Target: an elastic constant C33 of 81.9 GPa (within 8.0 GPa) among 13 crystals that contain aluminium. Candidates are calculated one at a time with PET-OMat-S using UPET. Known formation energy of the candidates, from earlier calculations:

| candidate | formation energy (eV/atom) |
|---|---|
| Al3CoNiRh (P4mm) | -0.76 |
| ZnAl4Pd (I422) | -0.27 |
| Al4PN3 (P3m1) | -1.03 |
| SmTi2AlN (P4/mmm) | -0.76 |
| Al4Pt3Ir (R3) | -0.99 |
| Al5Ga3B2As10 (R3m) | -0.21 |
| Al2In3Sb4As (R3m) | -0.12 |
| TaAl6W (P-6m2) | -0.07 |
| Al6NiPt (P-6m2) | -0.41 |
| Al2Ga2SbN3 (P3m1) | -0.68 |
| YSc2Al2N5 (R-3m) | -1.51 |
| RbAlCuN2 (P-4m2) | -0.17 |
| Al6SbAs5 (P3m1) | -0.40 |

The candidates are crystals that contain aluminium. Earlier results for crystals that contain aluminium indicate that a higher formation energy mostly comes with a lower elastic constant C33, and this guides which candidate is tried. Al6SbAs5 comes first and gives 129.6 GPa. The next candidate, RbAlCuN2, has a higher formation energy of -0.17 eV/atom and gives 87.9 GPa. The search stops here, since this crystal meets the target. Total: two runs.